The question here is at which pressure the lattice parameter c of Ti (hcp) reaches 4.47 Å, within 0.01 Å. We answer it with PBE calculations in Quantum ESPRESSO 7.5. Runs can be done at 0, 4, 8, 12 and 16 GPa, but not at any setting in between or beyond.

A first calculation at 4 GPa yields 4.60 Å. Physics helps here: pressure usually shortens the lattice parameters. As the current value is too high, we move to 12 GPa. The result is 4.51 Å. A straight line through the last two runs reaches the target at about 15.6 GPa. The nearest available setting is 16 GPa, which gives 4.48 Å. The run at 16 GPa gives 4.48 Å, which meets the target, so we stop after three runs.

Here is the full list of runs, kept in the order in which we made them.

```
pressure (GPa),c (Å)
4,4.60
12,4.51
16,4.48
```